Can one of 9 crystals of space group R-3m reach a longitudinal speed of sound of 2.158 km/s? A match within 0.100 km/s counts. We test candidates one after another with PET-MAD-S 1.6, run in UPET.

For each candidate, the table shows its known mean atomic mass.

| candidate | mean atomic mass (u) |
|---|---|
| Rb2KAu3Sb2 | 130.6 |
| Ni3Sn2P2 | 67.9 |
| CdPbSe2 | 119.4 |
| Li | 6.9 |
| ScInTe2 | 103.7 |
| Sr2AsBr | 82.5 |
| In2TeS | 97.3 |
| TiVSi2 | 38.7 |
| HgGeTe2 | 132.1 |

Earlier results for crystals of space group R-3m show a pattern. Those with a higher mean atomic mass mostly have a lower longitudinal speed of sound. This guides the choice of the next candidate.

The first candidate is Ni3Sn2P2. Its longitudinal speed of sound comes out at 4.507 km/s.

That is too high. So the next crystal should have a higher mean atomic mass. We pick Rb2KAu3Sb2, with 130.6 u. It gives 2.125 km/s.

This is the crystal the search was looking for.